Among 12 crystals that contain tin, I searched for one whose volume per atom is 25.034 Å³ to within 0.600 Å³. Each candidate was calculated separately with PBE in the unnamed plane-wave code. I list the candidates with their mean atomic mass, which was available before the search.

| candidate | mean atomic mass (u) |
|---|---|
| SnC2 (I4_1/amd) | 48 |
| SnTe (rock salt) | 123 |
| Sn3Se (Fm-3m) | 109 |
| Ga2SnO3 (I4/mmm) | 51 |
| TiSn5 (R-3m) | 107 |
| La2SnO4 (I4mm) | 66 |
| Sn4Se3S (Pm) | 93 |
| Ga2SnSe4 (P4/mmm) | 82 |
| Ge2Sn3 (Fmmm) | 100 |
| Ge7Sn (P6_3mc) | 78 |
| Hf2SnTe6 (P-31m) | 138 |
| SiSn5 (P-62m) | 104 |

To choose among the candidates, I rely on earlier results for crystals that contain tin, which show that those with a higher mean atomic mass mostly have a larger volume per atom.

1. My first calculation was for Ga2SnSe4. It gave 29.138 Å³.
2. Since the value exceeds the target, I took Ga2SnO3, whose mean atomic mass is lower at 51 u. The result was 17.687 Å³.
3. By a linear estimate from the last two results, the target corresponds to a mean atomic mass near 71 u. The closest candidate left is La2SnO4, at 66 u. It gave 17.438 Å³.
4. Against the rule of thumb, La2SnO4 moved away from the target. Since the mean atomic mass does not decide everything, I carried on. To bring the value up, I picked Ge7Sn, with a higher mean atomic mass (78 u), and got 25.405 Å³.

This crystal is the one I was looking for.